We look for a crystal with a maximum zone-centre phonon frequency without LO shift of 117.9 cm⁻¹, give or take 20.0 cm⁻¹, among 8 crystals that contain tin. The calculations use PET-OMAD-S in UPET and are done for one candidate at a time.

We already know the mean atomic mass of all candidates:

```
candidate,structure,mean atomic mass (u)
Ag5Sn,R32,109.68
Si7SnC8,P3m1,25.71
Tl2SnPbTe4,C2/m,155.63
SnPbS4,I-4,75.69
Mg2GeSnP4,I-4,45.48
ZnIn2SnN4,Pm,58.72
Si7Sn,P-4m2,39.41
MgAg2SnS4,I-4,60.87
```

Earlier calculations on crystals that contain tin show that the maximum zone-centre phonon frequency without LO shift mostly decreases as the mean atomic mass increases. This rule, which we apply only to crystals that contain tin, guides the choice.

We start with Mg2GeSnP4. The calculation gives 370.1 cm⁻¹. Too high. We therefore choose SnPbS4, whose mean atomic mass is higher (75.69 u), and find 329.5 cm⁻¹. Since the value is too high, we look for a higher mean atomic mass. Ag5Sn, at 109.68 u, gives 160.1 cm⁻¹. The result is above the target. The next candidate should have a higher mean atomic mass, so we take Tl2SnPbTe4 (155.63 u) and obtain 115.5 cm⁻¹. This is within the tolerance: Tl2SnPbTe4 gives 115.5 cm⁻¹, and we stop after four runs.